Which of 10 crystals that contain gallium reaches a volume per atom of 10.41 Å³, within 0.50 Å³? To answer this, the volume per atom is computed with PET-MAD-S 1.6 in UPET 0.3.1 for one candidate at a time.

The mean atomic mass of every candidate is already known and is listed in the table below.

| candidate | mean atomic mass (u) |
|---|---|
| ZrGaNi (P-62m) | 73 |
| GaIn3As2N2 (Pm) | 74 |
| GaIn2Sb2N (P3m1) | 93 |
| AlGa2P3 (P3m1) | 43 |
| Ga2InAs2P (I-4m2) | 73 |
| YGaO3 (C2/m) | 41 |
| AlGa3In3BN8 (Cm) | 44 |
| Sc2GaInN4 (P4mm) | 41 |
| TiGa2O5 (C2/c) | 33 |
| Ga3InN4 (Pm-3m) | 48 |

Earlier results for crystals that contain gallium indicate that a higher mean atomic mass mostly goes with a larger volume per atom, and the workflow uses this to choose among the candidates.

The first calculation, for Sc2GaInN4, yields 11.21 Å³. Since the result lies above the target, a crystal with a lower mean atomic mass is taken next: TiGa2O5, at 33 u, which gives 10.13 Å³. Since the result lies within the tolerance around the target of 10.41 Å³, this crystal is the one sought, and the search is complete.